A change in volume per atom of −2.546 %, within 0.300 %, is targeted for SiGe (P3m1) by varying the pressure. All runs were made in CP2K with LDA. Apart from 1.5, 3, 4.5 and 6 GPa, no settings are accessible to the runs.

The initial run was done at 6 GPa and yields −5.917 %.

The first run was made at an extreme of the available settings, and its result was too low. Only settings on one side therefore remain, so 3 GPa was tried next. This gave −3.193 %.

The direction was correct but the step was too short. At 1.5 GPa, further along, −1.665 % is obtained.

Between the adjacent settings 1.5 GPa and 3 GPa, the result passes through the target of −2.546 %, but both values miss it by more than the tolerance. The best available setting is therefore 3 GPa, with −3.193 %. A linear estimate puts the crossing at about 2.4 GPa.

For reference, the complete set of runs is given below, in the order in which they were performed.

```json
[
  {"pressure (GPa)": 6, "change in volume (%)": -5.917},
  {"pressure (GPa)": 3, "change in volume (%)": -3.193},
  {"pressure (GPa)": 1.5, "change in volume (%)": -1.665}
]
```